**Finding the share of Ge replaced by Si that gave Ge5Sn3 (R3) a set mean nearest-neighbour distance**

Aim of this series: the share of Ge replaced by Si giving Ge5Sn3 (R3) a mean nearest-neighbour distance of 2.569 Å within 0.004 Å, found from runs with r2SCAN in GPAW. Only the settings 0, 20, 60, 80 and 100 % were available for runs.

Run 1 was made at 20 % and gave 2.534 Å.
Too low. With only one point the direction was not known, so a second run followed at 0 %, giving 2.567 Å.
This result was close enough to the target of 2.569 Å, within the tolerance, and the search was finished.